Poisson's ratio of InP (zinc blende) as a function of pressure

The question addressed is at which pressure the Poisson's ratio of InP (zinc blende) comes to 0.3135, within 0.0030. It is answered with PBEsol calculations in VASP 6.6.1. Runs are possible only at the following settings: 0, 2, 4 and 6 GPa.

The search is started at 0 GPa, where 0.2911 is obtained.
The first run was made at one end of the available settings, and its value was too low. Only settings on one side remain, so 4 GPa was run next. It gave 0.3328.
The last two runs, joined by a straight line, point to about 2.1 GPa. The nearest setting that can be used is 2 GPa, where 0.3140 is found.
The tolerance is met, and the search is concluded after three runs.